At what biaxial strain in the (001) plane does the minimum direct gap of BaZr2PbO6 (Pmm2) come to 3.668 eV? A result within 0.020 eV is accepted, and each run is made with LDA in VASP 6.6.1. The settings at which a calculation may be performed are restricted to -3, -1.5, 0, +1.5 and +3 %.

A starting value of 3.562 eV is obtained at 0 %.

This is too low, and from a single run the direction of the next step cannot be known. A second run is therefore made at -1.5 %, giving 3.666 eV. The required value, 3.668 eV, is reproduced within the tolerance, and the search is concluded.